From a set of 14 crystals of space group Cm that contain nitrogen, a crystal with a formation energy of -1.3193 eV/atom, allowing a deviation of 0.0500 eV/atom, is to be found. Each candidate is calculated individually in UPET at the PET-MAD-S 1.6 level. For each candidate, the volume per atom obtained in earlier calculations is shown below.

```
candidate  volume per atom (Å³)
Y2Al3BN6                  12.23
YAlGaN3                   12.81
Ga5AsPN3                  14.78
YAl3N4                    12.24
Ga6PN5                    12.62
AlGa4P4N                  18.15
ScAl3N4                   11.37
GaAl3N4                   10.66
TaNbAsN                   13.97
ScAl4GaN6                 11.19
AlIn3N4                   14.14
In6SbN5                   17.99
GaIn2B3N6                  9.55
ZrHf2TiN4                 11.29
```

Candidates are selected using a trend found in earlier results for crystals of space group Cm that contain nitrogen: those with a larger volume per atom mostly have a higher formation energy.

For In6SbN5, the first candidate, the calculated formation energy is 0.0643 eV/atom. A smaller volume per atom is sought in the next candidate because the last result lies above the target. This leads to YAl3N4, with 12.24 Å³, which gives -1.4770 eV/atom. A linear estimate from the last two results places the target near a volume per atom of 12.83 Å³. The closest remaining candidate is YAlGaN3, at 12.81 Å³, which yields -1.3471 eV/atom. For YAlGaN3, the calculated value of -1.3471 eV/atom is sufficiently close to the target, so no further candidates are needed.